Goal: among 10 crystals that contain arsenic, find one with a band gap of 0.71 eV, within 0.07 eV. Band gap is calculated one candidate at a time with PBEsol in GPAW with local orbitals. Before this step, each structure was relaxed with r2SCAN. Mean atomic mass, already available, per candidate:

```
candidate      structure  mean atomic mass (u)
Zn4SiGe3As8           C2                 69.18
Zn4Si3GeAs8           C2                 63.61
Be2SiGeAs2P2          P1                 41.32
InAsS4               I-4                 53.00
Cu3AsSe4           P-43m                 72.68
KAs4ClO6          P6/mmm                 39.19
Cu3AsS4            P-43m                 49.23
CaBe2As2           P-3m1                 41.59
Be2SiGeAs4           I-4                 52.30
Be2SiSnSb2As2         P1                 69.77
```

Earlier results on crystals that contain arsenic show a trend: where mean atomic mass is higher, band gap is mostly smaller. Candidates are chosen with this in mind.

1. Starting point Be2SiGeAs4, result 0.60 eV.
2. This lies below the target. A crystal with a lower mean atomic mass is tried next: Cu3AsS4, at 49.23 u. The result is 0.00 eV.
3. Cu3AsS4 breaks the rule of thumb. Other factors besides mean atomic mass matter here. Result too low. Next candidate Be2SiGeAs2P2, mean atomic mass 41.32 u, lower than before. Result 0.67 eV.

This crystal is the one the search was looking for.